Selecting from crystals of three elements by effective hole mass

We seek, among 12 crystals of three elements, one with an effective hole mass of 4.001 mₑ (tolerance 0.100 mₑ). Candidates are calculated one by one with PBE+U in SIESTA 5.4.2. The crystal structures had previously been relaxed with PBEsol. From earlier calculations, the band gaps of the candidates are as follows.

\begin{tabular}{lr}
\hline
candidate & band gap (eV) \\
\hline
LuVO4 (I4\_1/a) & 2.87 \\
ZrGeO4 (P-42\_1m) & 2.43 \\
TiGeO4 (P-42\_1m) & 1.91 \\
GeSnO4 (P-42\_1m) & 0.75 \\
HfTi3S8 (Cm) & 0.35 \\
Ta3NbO10 (Pm) & 1.92 \\
Li2MnF4 (Cmmm) & 3.82 \\
Mg2GeO4 (P-3m1) & 3.49 \\
Ta3VO10 (P4mm) & 0.30 \\
Ta3SbO10 (P4mm) & 1.29 \\
MnNiO3 (R-3) & 1.70 \\
TaSbO5 (P2/m) & 0.61 \\
\hline
\end{tabular}

Among crystals of three elements, a larger band gap has mostly gone with a larger effective hole mass in earlier results, and we use this to choose.

1. First, MnNiO3: 1.335 mₑ.
2. Below target, so the next candidate has a larger band gap. This is Li2MnF4, at 3.82 eV, giving 4.059 mₑ.

That matches the target within the tolerance, and the search is complete after two runs.